One candidate at a time, the minimum direct gap is calculated with HSE06 in the unnamed code until one of 12 crystals of four elements gives 4.3 eV within 0.2 eV. All structures had been relaxed with r2SCAN prior to the calculations.

The mean atomic mass is already known for each candidate:

```
candidate           mean atomic mass (u)
ZnCu2SiSe4 (I-4)                   67.06
Mg3Zn3Se2S4 (P3m1)                 46.27
Cu2AgPSe4 (I-42m)                  72.73
Be2AlCuS4 (I-42m)                  29.60
Ba2CaSn3O9 (P-3m1)                 54.32
AlAgSiS4 (I-4)                     41.60
SrBiAsO6 (P312)                    51.95
Sr2ZrHfO6 (Fm-3m)                  54.09
ZnAu2SiSe4 (I-4)                  100.41
SrCaZr2O6 (Cmmm)                   40.61
Mg2TaAlO6 (Fm-3m)                  35.25
Sc2GaIn2N5 (C2/m)                  45.93
```

Earlier results for crystals of four elements show that a higher mean atomic mass mostly goes with a smaller minimum direct gap. This guides the choice of the next candidate. First run on SrCaZr2O6: 5.0 eV. The result is too high. The next candidate is SrBiAsO6, with a higher mean atomic mass of 51.95 u. It gives 3.3 eV. From a linear estimate the target lies at a mean atomic mass of about 45.28 u. Sc2GaIn2N5, with 45.93 u, comes nearest of those left and gives 2.7 eV. Sc2GaIn2N5 does not follow the rule of thumb: its result is further from the target. Other factors besides the mean atomic mass play a part. Since the value is below the target, AlAgSiS4 follows, with its lower mean atomic mass of 41.60 u. It gives 4.3 eV. This crystal is the one sought. Search complete.